The question: at which biaxial strain in the (001) plane does the mean nearest-neighbour distance of AlCd2AgS4 (Pmn2_1) reach 2.375 Å, within 0.001 Å? Calculations with PBEsol in VASP 6.6.1 answer it. Runs are available only at 0, +1, +2 and +3 %.

The first run, at 0 %, gives 2.355 Å. So far the value is too low. We know that stretching a crystal usually moves its atoms apart. The search therefore moves to +2 %. The result is 2.368 Å. A linear estimate from the last two runs points to about +3.1 %. The closest setting we can use is +3 %. The result there is 2.375 Å. The target was 2.375 Å. This result lies within the tolerance, so we stop after three runs.